# A target electronic permittivity among crystals of space group P-4m2

We searched 13 crystals of space group P-4m2 for an electronic permittivity of 4.610 within 0.200, calculating one candidate at a time with r2SCAN in the unnamed code. Earlier calculations give the band gap of each candidate:

```
candidate    band gap (eV)
Sc3AgAs2Se2          1.347
CdZnS2               1.927
ZrHfO4               4.852
Ag2BrCl              1.579
Ba2CdSe2F2           2.390
ZnBeSe2              3.016
Ca2CdSe2F2           2.493
ZrTiCo2As2           1.247
Al2Ga2As3P           1.587
Zn2TeS               1.417
Be2SeS               2.976
LiAl3As2Se2          2.263
Al3CuAs2Se2          1.392
```

The choice is guided by earlier results for crystals of space group P-4m2: where the band gap is larger, the electronic permittivity is mostly lower. Starting with CdZnS2, the electronic permittivity comes out as 5.501. Above the target, hence LiAl3As2Se2 next, whose band gap of 2.263 eV is larger. Result: 6.091. Contrary to the rule of thumb, LiAl3As2Se2 moved the result away from the target. The band gap alone does not decide, and the search continues. Since the value is too high, we pick Ca2CdSe2F2 with its larger band gap (2.493 eV) and obtain 4.679. That is within tolerance. This crystal is the one looked for, and the search ends.